This memo tracks a search: for Zn2GeSnO6 (R3), what biaxial strain in the (0001) plane brings the density to 6.578 g/cm³ within 0.010 g/cm³? Each run uses rigid-ion Morse in LAMMPS 22 Jul 2025. The settings available for runs are 0, +0.75, +1.5 and +2.25 %, and only those.

The first run, at 0 %, gives 6.644 g/cm³. So far the result is too high. We know that stretching a crystal usually lowers its density, so that points to +1.5 % as the next setting. It gives 6.508 g/cm³.

A linear estimate from the last two points puts the target near +0.73 %, so we run the closest setting, +0.75 %, and get 6.576 g/cm³. That result is within the tolerance, which wraps up the search after three runs.